This page tracks a search among 10 crystals that contain vanadium. The goal is a formation energy of −0.863 eV/atom, give or take 0.100 eV/atom. Candidates are calculated one by one with PBEsol in VASP 6.6.1. The mean nearest-neighbour distance of every candidate is already known from earlier calculations. Here they are.

| candidate | structure | mean nearest-neighbour distance (Å) |
|---|---|---|
| NbVMn2O6 | R3 | 1.988 |
| VMnO4 | Cmmm | 1.884 |
| VAu3 | Cu3Au type | 2.862 |
| VRuSb | half-Heusler | 2.586 |
| Ti2Ta2NbVSi12 | C2 | 2.534 |
| CeVO3 | cubic perovskite | 2.064 |
| V2Pd | P4/nmm | 2.553 |
| Nb2VMoO8 | Pm | 1.966 |
| V2Zn5Al | C222 | 2.654 |
| Ti2TaVSe8 | Cmm2 | 2.460 |

In earlier results for crystals that contain vanadium, candidates whose mean nearest-neighbour distance is larger mostly have a formation energy that is higher. We rely on this when choosing.

The search begins with V2Pd, which gives −0.191 eV/atom. Above target. The next choice is Ti2TaVSe8, with a smaller mean nearest-neighbour distance of 2.460 Å. Its result is −0.795 eV/atom. The result is close enough to the target. So this crystal is the one we wanted.